Objective: find the biaxial strain in the (0001) plane at which the strain normal to the plane of ZnTe (P6_3mc) reaches -0.87 % within 0.10 %. Each run is an LDA calculation in SIESTA 5.4.2. Runs are available only at the following settings: -2, -1, +1 and +2 %.

At +2 %, the calculated value is -1.25 %.

Because a crystal that is stretched in a plane usually gets thinner across it, and the value obtained so far is too low, the search moves to +1 %. This run gives -0.64 %.

No available setting meets the tolerance. The target of -0.87 % falls between the results for +1 % and +2 %, which are adjacent settings. Closest result: -0.64 %, with +1 %. A straight line between the two results gives the target at approximately +1.4 %.